The lattice parameter c of CsLaCl4 (R-3m) depends on the pressure. Which pressure gives 25.1310 Å, within 0.0700 Å? rSCAN calculations in GPAW are used to find out. Runs are available only at 0, 1.5, 3, 4.5 and 6 GPa.

The first run is at 0 GPa. It gives 26.9672 Å. So far the value is too high. The search moves to 3 GPa because pressure usually shortens the lattice parameters. Result: 25.7545 Å. A straight line through the two latest runs meets the target at about 4.5 GPa. At 4.5 GPa, the nearest setting, the run gives 25.3348 Å. The last step went the right way, but not far enough. The next run is at 6 GPa, further on. It gives 24.9970 Å. Result: no setting found. The target, 25.1310 Å, sits between the values for the neighbouring settings 4.5 GPa and 6 GPa. 6 GPa is nearest with 24.9970 Å. A linear estimate places 25.1310 Å at about 5.4 GPa.